Sought: one of 8 crystals that contain tantalum with a shear modulus of 72.1 GPa, within 3.0 GPa. Candidates are calculated one at a time with MACE-MPA-0 in MACE 0.3.16. Earlier calculations provide the volume per atom listed below for each candidate.

```json
[
  {"candidate": "Ta2NiPtSi2 (P2_1/m)", "volume per atom (Å³)": 14.3},
  {"candidate": "TaNb3C4 (Pmmm)", "volume per atom (Å³)": 11.4},
  {"candidate": "TaNbTe8 (P422)", "volume per atom (Å³)": 29.7},
  {"candidate": "Ta4Al11Rh (C222)", "volume per atom (Å³)": 15.4},
  {"candidate": "LaTaCoAu (Amm2)", "volume per atom (Å³)": 20.9},
  {"candidate": "TiTaNbCo9 (P4mm)", "volume per atom (Å³)": 12.0},
  {"candidate": "TaNbIn2O8 (P2)", "volume per atom (Å³)": 12.6},
  {"candidate": "TaTe4 (P4/mcc)", "volume per atom (Å³)": 29.8}
]
```

The choice is guided by earlier results for crystals that contain tantalum: a larger volume per atom usually comes with a lower shear modulus. For TaNbIn2O8, the first candidate, the shear modulus is 63.1 GPa. The result lies below the target, so TaNb3C4 is tried next, as its volume per atom is smaller (11.4 Å³). It gives 188.0 GPa. Drawing a straight line through the two most recent results points to a volume per atom of roughly 12.5 Å³. Among the candidates left, TiTaNbCo9 lies closest, at 12.0 Å³, and its calculation returned 102.5 GPa. The search ended without a match. From the results and the search rule, the wanted crystal should have a volume per atom between 12.0 Å³ and 12.6 Å³, but no untried candidate falls in that range. The closest result was that of TaNbIn2O8, at 63.1 GPa.